I tried to determine the pressure at which CdZnS2 (P-4m2) reaches a volume per atom of 21.79 Å³, allowing a deviation of 0.03 Å³. All runs were done with PET-MAD-S 1.6+D3(BJ) in UPET 0.3.1. Only 0, 0.5, 1 and 2 GPa could be used as settings in my runs.

I began with a run at 0 GPa, which gave 21.95 Å³. Because pressure lowers the volume per atom, and my value was too high, I tried 1 GPa next and obtained 21.64 Å³. I drew a straight line through my last two results, which crosses the target near 0.52 GPa. The nearest setting available was 0.5 GPa, giving 21.79 Å³. Because this result is within the tolerance of the target, I did not need any further runs.

Here are all the runs described above, in the order in which I carried them out.

<table>
<tr><th>pressure (GPa)</th><th>volume per atom (Å³)</th></tr>
<tr><td>0</td><td>21.95</td></tr>
<tr><td>1</td><td>21.64</td></tr>
<tr><td>0.5</td><td>21.79</td></tr>
</table>